For WMoS4 (Pm), the biaxial strain in the (001) plane is sought at which the band gap equals 0.642 eV to within 0.010 eV. Each run uses rev-vdW-DF2 in CP2K 2026.2. Calculations are available only at 0, +0.75, +1.5 and +2.25 %.

The first run, at 0 %, gives 0.928 eV.

Settings on only one side remain after the first run, at an extreme setting, returned a value that is too high. Running +0.75 % next gives 0.867 eV.

This step was in the right direction but too short. Continuing to +1.5 % gives 0.761 eV.

A straight line through the two latest runs meets the target at roughly +2.34 %. The next run is therefore at +2.25 %, the nearest available setting, giving 0.641 eV.

This meets the target of 0.642 eV within the tolerance, and no further runs are needed.

The table below lists all runs described above, in the order in which they were performed.

```
strain (%)  band gap (eV)
0                   0.928
0.75                0.867
1.5                 0.761
2.25                0.641
```